On the shear strain between [001] and [110] required for a given maximum zone-centre phonon frequency without LO shift of Li3Sb (Fm-3m)

The question considered here is which shear strain between [001] and [110] gives Li3Sb (Fm-3m) a maximum zone-centre phonon frequency without LO shift of 367 cm⁻¹, to within 2 cm⁻¹. It is answered with PBEsol calculations carried out in VASP. The set of settings at which calculations were possible is limited to 0, +1.8, +3.6 and +5.4 %.

The starting point is +5.4 %, for which the calculation returns 380 cm⁻¹. A value that is too high at an extreme setting leaves only one direction open. Accordingly, +3.6 % was examined next, and it gave 368 cm⁻¹. This value meets the target of 367 cm⁻¹ within the tolerance, so no further runs are required.